Choice of pressure for a target mean nearest-neighbour distance in PdTe (NiAs type)

Problem: at which pressure does the mean nearest-neighbour distance of PdTe (NiAs type) reach 2.800 Å, within 0.002 Å? Calculations with PBE in VASP 6.6.1 answer this. The calculations are restricted to the settings 0, 1, 2 and 3 GPa.

First run: 0 GPa, result 2.823 Å. The last result is too high, and pressure usually brings the atoms closer together. Accordingly, 1 GPa is tried next. It yields 2.814 Å.

From the last two runs, a straight line puts the target near 2.6 GPa. Taking the closest setting, 3 GPa, gives 2.797 Å. The target is enclosed by the runs at 1 GPa and 3 GPa. At 2 GPa, between them, the value is 2.805 Å. Result: no setting is within the tolerance. The target 2.800 Å is bracketed by the neighbours 2 GPa and 3 GPa, but both miss it. Closest: 3 GPa, with 2.797 Å. Linear estimate for the target: about 2.6 GPa.